We now ask which of 13 crystals of space group R-3m has a Debye temperature of 739.04 K, within 30.00 K. The Debye temperature is calculated with GFN1-xTB in tblite, one candidate at a time. For reference, we list the mean nearest-neighbour distance of each candidate. These values come from earlier calculations.

```
candidate  mean nearest-neighbour distance (Å)
In4AsP3                                  2.690
ZrSi5N8                                  1.862
SiSn4                                    2.686
HfTi6C7                                  2.140
Si5SnN8                                  1.848
Ag2ICl                                   2.901
InP                                      2.410
SiC4                                     1.620
GaAs                                     2.499
BP                                       1.854
Ti4VC5                                   2.105
Nb4Se3                                   2.648
Ti5C2N3                                  2.076
```

Among crystals of space group R-3m, a larger mean nearest-neighbour distance has mostly gone together with a lower Debye temperature in earlier results. This helps us decide which candidate to try next.

We begin with In4AsP3, which gives 325.66 K. This is too low, so we turn to a crystal with a smaller mean nearest-neighbour distance: InP, whose mean nearest-neighbour distance is 2.410 Å. It gives 237.33 K. The calculation for InP moved away from the target. This shows that the mean nearest-neighbour distance is not the only thing that counts, and we continue. Since the value is too low, the next candidate should have a smaller mean nearest-neighbour distance. We take ZrSi5N8, with 1.862 Å, which gives 915.55 K. A linear estimate gives a mean nearest-neighbour distance of about 2.005 Å. Among the remaining candidates, Ti5C2N3 comes closest at 2.076 Å. It gives 728.93 K. Since this falls within the tolerance, this crystal is the answer, found after four runs.